I want to find which of 12 films that contain vanadium has a density of states near the Fermi level of 0.51 states/eV per atom, within 0.03 states/eV per atom. I calculate the density of states near the Fermi level for one candidate at a time with PBEsol in VASP. I collected the mean nearest-neighbour distance of the candidates from earlier calculations:

\begin{tabular}{lrrr}
\hline
candidate & crystal structure & film & mean nearest-neighbour distance (Å) \\
\hline
VO2(100) & rutile & 6.8 Å & 1.826 \\
VWSi3Ge(010) & Amm2 & 9.0 Å & 2.526 \\
V2FeRu(110) & P4/mmm & 4.1 Å & 2.323 \\
VNi2SiGe2(110) & – & 8 Å, V at the surface & 2.336 \\
VRh2Sn(100) & I4/mmm & 8.0 Å & 2.618 \\
VN(11-20) & wurtzite & 4.5 Å & 1.842 \\
VMoN2(10-10) & P-3m1 & 9.6 Å & 2.023 \\
TiVO4(010) & Cmmm & 13.0 Å & 1.865 \\
TiVSi(001) & – & 7 Å, V at the surface & 2.509 \\
VS(001) & Pnma & 5.7 Å & 2.291 \\
HfVO4(010) & Cmmm & 6.6 Å & 1.901 \\
VW2CN2(010) & Amm2 & 4.3 Å & 2.039 \\
\hline
\end{tabular}

Previous results for films that contain vanadium link a larger mean nearest-neighbour distance with a higher density of states near the Fermi level in most cases, and I choose the next candidate with that in mind.

For VW2CN2(010), the first candidate, the result is 0.75 states/eV per atom.

That is too high, so next is a crystal with a smaller mean nearest-neighbour distance: VO2(100), at 1.826 Å. It gives 0.43 states/eV per atom.

A straight line through the last two results puts the target at a mean nearest-neighbour distance of about 1.879 Å. Among those left, TiVO4(010) comes nearest (1.865 Å), and it gives 0.37 states/eV per atom.

TiVO4(010) went the wrong way, contrary to the rule of thumb. Clearly the mean nearest-neighbour distance is not the only factor. To bring the value up I chose VMoN2(10-10), whose mean nearest-neighbour distance of 2.023 Å is larger. Its result is 0.50 states/eV per atom.

Good enough: this crystal meets the target, and it took four runs.